Following the mean nearest-neighbour distance of Mg2SiSnN4 (I-4) as the biaxial strain in the (001) plane changes, up to the target value

Using PBEsol in VASP 6.6.1, we look for the biaxial strain in the (001) plane that brings the mean nearest-neighbour distance of Mg2SiSnN4 (I-4) to 1.884 Å, within 0.001 Å. We're limited here, because the only settings available for a run are 0, +1, +2 and +3 %.

First we try +1 %. That gives 1.889 Å. What we have so far is too high. Physics helps here: stretching a crystal usually moves its atoms apart. Following that, the next setting is 0 %, and it gives 1.885 Å. That result is within the tolerance, and the search ends.